The question is which of 15 crystals that contain titanium has a density of 16.8 g/cm³ to within 0.4 g/cm³. The density is obtained candidate by candidate from SCAN calculations in VASP 6.6.1. The table below gives the mean atomic mass of each candidate, which is already known.

```
candidate   structure  mean atomic mass (u)
Ti2TaAl6         C222                 48.73
TiCrC             R3m                 37.29
TiSe2        P4_2/mnm                 68.60
TiAu4            I4/m                167.15
Ba3ZrTi2O9       P4mm                 49.53
ZrTiTaSi6          P2                 54.28
Ti4MoCN4          R3m                 35.55
Ti4VCN4           R3m                 31.04
TiNbGe4          F222                 71.88
TiNbRuN3         P3m1                 47.31
TiN         rock salt                 30.94
TiRe2Mo       Heusler                129.06
Ti2SiGe          Pmma                 49.11
MgTiAl2O6      P4/mmm                 22.21
TiGeO4         P2_1/c                 30.75
```

To decide which candidate to try, we rely on earlier results for crystals that contain titanium, in which those with a higher mean atomic mass mostly also have a higher density.

We start with TiRe2Mo and obtain a density of 14.4 g/cm³. The value is too low. A higher mean atomic mass should help, so we take TiAu4, whose mean atomic mass is 167.15 u, and obtain 16.8 g/cm³. This crystal satisfies the target of 16.8 g/cm³, which ends the search.